Finding the pressure that gives TiB2 (P6/mmm) the wanted volume per atom

This section looks for the pressure that brings the volume per atom of TiB2 (P6/mmm) to 8.33 Å³ within 0.01 Å³. Each run is an MS2 calculation in VASP 6.6.1. Runs can only be done at the following settings: 0, 2.5, 5 and 7.5 GPa.

We start at 2.5 GPa and get 8.40 Å³.

A value that is too high has to be corrected, and because pressure lowers the volume per atom, the correction means going to 7.5 GPa. That run gives 8.26 Å³.

Fitting a straight line to the last two points gives about 5.0 GPa. The closest setting we can use is 5 GPa, with a result of 8.33 Å³.

That falls within the tolerance, so the search is finished.